# Finding the strain along [111] under uniaxial stress that gives AlNi (CsCl type) a set volume per atom

The strain along [111] under uniaxial stress is sought at which the volume per atom of AlNi (CsCl type) comes to 11.600 Å³ (tolerance 0.010 Å³). Method: PET-OMAD-S in UPET 0.3.1. Runs are possible only at -2, -1, 0, +1 and +2 %.

A first run at 0 % yields 11.735 Å³. Because stretching a crystal usually gives it more volume, a value that is too high calls for −1 %. Result: 11.665 Å³. Drawing a straight line through the last two results gives roughly −1.9 %. The closest setting, −2 %, yields 11.595 Å³. The target of 11.600 Å³ is met within the tolerance, and the search stops here.